The task is to find the strain along [001] under uniaxial stress that gives ScIn7N8 (C2/m) a volume per atom of 12.758 Å³, to within 0.009 Å³. The runs use PET-OMat-S in UPET 0.3.1. Calculations are available only at the following settings: -3, -2, -1 and 0 %.

A first calculation at 0 % yields 12.882 Å³.
The value so far is too high. Since stretching a crystal usually gives it more volume, the next run moves to -2 %, which gives 12.756 Å³.
With 12.756 Å³ at -2 %, the target of 12.758 Å³ is met. The search took two runs.